**Search for the biaxial strain in the (001) plane that yields a target volume per atom in Ge2SnO6 (C2)**

This search addresses the biaxial strain in the (001) plane at which Ge2SnO6 (C2) attains a volume per atom of 14.376 Å³ (tolerance 0.050 Å³), using GPAW at the r2SCAN level. The accessible settings were limited to -2.4, -1.2, 0, +1.2 and +2.4 %, and no intermediate values were considered.

An initial run at 0 % yields 14.643 Å³.

The value obtained so far was too high. Since stretching a crystal usually gives it more volume, the search was moved to -1.2 %, where 14.379 Å³ was obtained. With this value, the target of 14.376 Å³ is reached within the tolerance after two runs, and the search was stopped.